**Searching crystals that contain gallium for a target Young's modulus**

Which of these 14 crystals that contain gallium has a Young's modulus of 251.14 GPa, within 10.00 GPa? We calculate the Young's modulus one candidate at a time with PET-MAD-S 1.6 in UPET. The table below collects the formation energy of each candidate, taken from earlier calculations.

| candidate | structure | formation energy (eV/atom) |
|---|---|---|
| AlGaBAs3 | P3m1 | -0.186 |
| Al2GaBiAs2 | I-4m2 | -0.304 |
| BaAlGa | P-6m2 | -0.444 |
| YAlGa2N4 | R3m | -0.826 |
| AlGa2SbP2 | P3m1 | -0.427 |
| GaIn2B3P3N3 | P31m | -0.346 |
| GaIn2N3 | Imm2 | -0.269 |
| ScAlGaN3 | I4mm | -1.233 |
| Na2Ga3 | I4/mmm | -0.166 |
| AlGa3F12 | Im-3m | -3.124 |
| Al2Ga3InAs4P2 | Pm | -0.506 |
| Al2GaP3 | Imm2 | -0.664 |
| GaInBi2 | R-3m | 0.099 |
| ScAlGaN3 | P3m1 | -1.264 |

We lean on earlier results for crystals that contain gallium, in which a higher formation energy mostly goes together with a lower Young's modulus.

Our first calculation, for Al2Ga3InAs4P2, gives 99.37 GPa. That is too low, so we moved to a crystal with a lower formation energy: ScAlGaN3 (P3m1), at -1.264 eV/atom. It gives 368.20 GPa. Drawing a straight line through the two latest results, the target should sit at a formation energy of roughly -0.934 eV/atom. Among those left, YAlGa2N4 is nearest at -0.826 eV/atom. Its result is 284.76 GPa. A linear estimate from the last two results points to a formation energy near -0.650 eV/atom. The nearest remaining candidate is Al2GaP3 (-0.664 eV/atom), which gives 120.11 GPa. The search ends here without a match. Going by the results so far and the rule that guided the search, the crystal we want should have a formation energy between -0.826 eV/atom and -0.664 eV/atom, but none of the untried candidates falls in that range. The closest result came from YAlGa2N4, at 284.76 GPa.